Question: which of 11 crystals of space group R3m has a transverse speed of sound of 1.7 km/s, within 0.2 km/s? We calculate the transverse speed of sound with PBEsol in Quantum ESPRESSO, one candidate at a time. Known volumes per atom of the candidates, from earlier calculations:

<table>
<tr><th>candidate</th><th>volume per atom (Å³)</th></tr>
<tr><td>CsKPt4Se6</td><td>26.69</td></tr>
<tr><td>MgGeN2</td><td>11.98</td></tr>
<tr><td>ZrSiGe4N8</td><td>10.33</td></tr>
<tr><td>B12AsP</td><td>8.93</td></tr>
<tr><td>AlHgAsSe</td><td>25.44</td></tr>
<tr><td>AlGaB2N4</td><td>8.36</td></tr>
<tr><td>ScAl2GaN4</td><td>9.29</td></tr>
<tr><td>ScAl2InN4</td><td>10.09</td></tr>
<tr><td>Cd4Te2SeS</td><td>30.29</td></tr>
<tr><td>ZnHgSe2</td><td>25.48</td></tr>
<tr><td>YAsO3</td><td>17.14</td></tr>
</table>

Earlier results on crystals of space group R3m link the two properties. Where the volume per atom is larger, the transverse speed of sound is mostly lower, and this guides which candidate to try.

1. Starting with AlGaB2N4, we get a transverse speed of sound of 5.6 km/s.
2. Since that is too high, we pick a crystal with a larger volume per atom, namely AlHgAsSe at 25.44 Å³. It gives 2.0 km/s.
3. Join the last two results with a straight line and the target falls at a volume per atom near 26.86 Å³. We take CsKPt4Se6, with 26.69 Å³, and get 1.4 km/s.
4. Too low, so we go to a smaller volume per atom: ZnHgSe2 (25.48 Å³), which gives 1.7 km/s.

That fits, so the search stops with this crystal after four runs.